## Searching crystals that contain cobalt for a target transverse speed of sound

This search covers 11 crystals that contain cobalt. The goal is a transverse speed of sound of 4.638 km/s, within 0.080 km/s. Each candidate is calculated in turn with r2SCAN in the unnamed plane-wave code. Each candidate has a known mean nearest-neighbour distance from previous calculations. The table shows these values.

\begin{tabular}{lrr}
\hline
candidate & structure & mean nearest-neighbour distance (Å) \\
\hline
Co3Ni2Pt & I4\_1/amd & 2.48 \\
AlCo2W & P4/mmm & 2.48 \\
LiCo2Si & Heusler & 2.34 \\
Al4Co2CuRu & I4/mmm & 2.46 \\
TaAlCoRu & P4mm & 2.60 \\
NbCo6W & P-6m2 & 2.46 \\
CoPt7 & Fm-3m & 2.77 \\
NbCo6Mo & P-6m2 & 2.46 \\
Al5Co4Pt & P4/mmm & 2.47 \\
AlFeCo2 & Heusler & 2.45 \\
CoPtBr6 & R-3 & 2.52 \\
\hline
\end{tabular}

For crystals that contain cobalt, earlier data link mean nearest-neighbour distance and transverse speed of sound in opposite directions. A larger mean nearest-neighbour distance mostly comes with a lower transverse speed of sound. The search follows this link.

1. First, NbCo6Mo is calculated. It gives 3.775 km/s.
2. The result is below the target. The next candidate should have a smaller mean nearest-neighbour distance. That is LiCo2Si, at 2.34 Å, which gives 4.599 km/s.

This crystal meets the target. No further candidates were checked.